Finding the share of Sr replaced by Pb that gives SrSe (rock salt) a chosen band gap

PBEsol calculations in Quantum ESPRESSO are used to find the share of Sr replaced by Pb at which the band gap of SrSe (rock salt) equals 0.19 eV to within 0.05 eV. Runs are available at 0, 25, 50, 75 and 100 % and at no other settings.

The first run, at 50 %, gives 0.74 eV. The result is too high, but a single run says nothing about which way to go. A second run at 25 % gives 1.27 eV. At 75 %, the available setting closest to the linear estimate of 76 % from the last two runs, the result is 0.30 eV. The result moved the right way but is still short of the target, so we go on to 100 %, which gives 0.17 eV. This is within the tolerance, so the search is complete.